The question is at which shear strain between [110] and [001] the minimum direct gap of AlB3N4 (P-43m) reaches 5.158 eV, within 0.006 eV. We answer it with GFN1-xTB calculations in tblite. Runs exist for 0, +1.12, +2.25 and +3.38 %. Those are the only settings we can pick from.

The first run, at 0 %, gives 5.228 eV.

So the opening run was at the edge of the range, and it gave too high a value. There is no room to go further out, which means every remaining candidate is on one side. We take +1.12 % next and get 5.202 eV.

If we draw a straight line through the last two runs, it reaches the target at about +3.0 %. The nearest setting we can use is +3.38 %, and that gives 5.104 eV.

A straight line through the last two results hits the target at roughly +2.1 %. The nearest setting to that is +2.25 %, which gives 5.161 eV.

That meets the target of 5.158 eV within the tolerance. The search took four runs in total.

Putting it all together, this table shows each run in the sequence we did them.

| strain (%) | minimum direct gap (eV) |
|---|---|
| 0 | 5.228 |
| 1.12 | 5.202 |
| 3.38 | 5.104 |
| 2.25 | 5.161 |